**Finding the pressure that gives H3SeC4 (P2_1/c) the wanted volume per atom**

We searched for the pressure that brings the volume per atom of H3SeC4 (P2_1/c) to 11.248 Å³ within 0.100 Å³, calculating each setting with HSE06+D3 in VASP. Calculations are available only at 0, 1, 2, 3 and 4 GPa, so the answer is limited to these settings.

At 0 GPa, the starting point, the result is 12.677 Å³. Given that pressure lowers the volume per atom, a value that is too high points toward 1 GPa, and the run there gave 11.636 Å³. That step went the right way but not far enough, so we moved further to 2 GPa, which gives 10.999 Å³. Since the target of 11.248 Å³ lies between the results for 1 GPa and 2 GPa, which are neighbours among the available settings, and neither is within the tolerance, the search finds no suitable setting. The best is 2 GPa with 10.999 Å³. A straight line through both results meets the target near 1.6 GPa.